## Solution sheet: shear modulus of crystals of three elements

Which of 14 crystals of three elements has a shear modulus of 70.3 GPa, within 6.0 GPa? The shear modulus is calculated for one candidate at a time, with PET-OMAD-S in UPET. Earlier calculations give the mean nearest-neighbour distance of each candidate. The table lists them.

```
candidate  structure  mean nearest-neighbour distance (Å)
Hf3NbN4         Cmmm                               2.2225
CsYTe2          R-3m                               3.2401
HfNbC2         P-6m2                               2.2801
GePb2C           R3m                               2.4124
Pb3TeSe2       P-3m1                               3.0840
Ag6AsP        P4/mmm                               2.8396
Rb4Br3F        Pm-3m                               3.3311
LuPO4       I4_1/amd                               1.6717
Zr2Hf3N5        C2/m                               2.2371
ZrTi2N3         P2/m                               2.1411
Rb2PtCl4      P4/mmm                               2.5943
YTi3N4         Pm-3m                               2.1937
Na3BiSe4       I-43m                               2.7868
ZnSn2Se3       P-3m1                               2.8165
```

The rule for crystals of three elements is simple. A larger mean nearest-neighbour distance mostly comes with a lower shear modulus. So mean nearest-neighbour distance guides the search. The first candidate is ZrTi2N3. Its shear modulus comes out as 147.0 GPa. That is too high. So a crystal with a larger mean nearest-neighbour distance is next: Na3BiSe4, with 2.7868 Å. It gives 7.2 GPa. From the last two results, a straight line points to a mean nearest-neighbour distance near 2.4954 Å. GePb2C is nearest among the rest, at 2.4124 Å. It gives 18.3 GPa. Below the target. The next candidate, YTi3N4, has a smaller mean nearest-neighbour distance of 2.1937 Å. It gives 165.9 GPa. A straight line through the last two results puts the target at a mean nearest-neighbour distance of about 2.3354 Å. Of those left, HfNbC2 comes nearest, with 2.2801 Å. It gives 68.2 GPa. The result meets 70.3 GPa. This is the crystal we sought, found after five runs.